## Search for the thickness of a film with (001) faces that yields a target minimum direct gap in CsClO4 (F-43m)

This search addresses the thickness of a film with (001) faces at which CsClO4 (F-43m) attains a minimum direct gap of 5.851 eV (tolerance 0.030 eV), using SIESTA 5.4.2 at the PBEsol level. Only the settings 4, 8.1, 12.1 and 16.2 Å were accessible to the calculations.

A value of 5.411 eV results from the initial calculation at 12.1 Å. This falls short of the target, and with only one run available the direction of change is unknown. A run at 8.1 Å gives 5.620 eV. The previous step brought the value closer to the target without reaching it. Continuing to 4 Å gives 5.849 eV. The tolerance is therefore satisfied, and the search was completed after three runs.